### Volume per atom of ScAlO3 (R3c) as a function of biaxial strain in the (0001) plane

Target for ScAlO3 (R3c): volume per atom of 9.79 Å³, tolerance 0.02 Å³. The setting varied is biaxial strain in the (0001) plane. Calculations use PBEsol in Quantum ESPRESSO 7.5. The available settings are -1.6, -0.8, 0, +0.8 and +1.6 %, and no others can be run.

Run 1: 0 %, result 9.76 Å³. As stretching a crystal usually gives it more volume, a value that is too low calls for a step toward +1.6 %. That run gives 9.95 Å³.

0 % and +1.6 % bracket the target. Run at +0.8 % gives 9.85 Å³. The search ends without a match. The target of 9.79 Å³ falls between the results for 0 % and +0.8 %, two neighbouring settings, and both miss the tolerance. 0 % comes closest, with 9.76 Å³. Linear interpolation puts the target near +0.27 %.